# Which value of the shear strain between [001] and [100] gives AlGa2P3 (Imm2) the wanted minimum direct gap

The aim was a minimum direct gap of 2.49 eV for AlGa2P3 (Imm2), within 0.03 eV, by varying the shear strain between [001] and [100]. Calculations used HSE06@PBE in GPAW 26.7.0. The crystal structures had been relaxed beforehand with PBE. Only 0, +2.25, +4.5 and +6.75 % are available as settings for the runs.

The run at +4.5 % gives 2.59 eV. Too high. The next run, at 0 %, shows which way to go: it gives 2.73 eV. From a straight line through the last two results, the target lies at about +7.7 %. At +6.75 %, the closest setting, the value is 2.42 eV. Neither +4.5 % nor +6.75 % gives a result within the tolerance, although the two settings are neighbours and the target of 2.49 eV lies between their results. The best result is 2.42 eV, for +6.75 %. A straight line through both results reaches the target at roughly +5.8 %.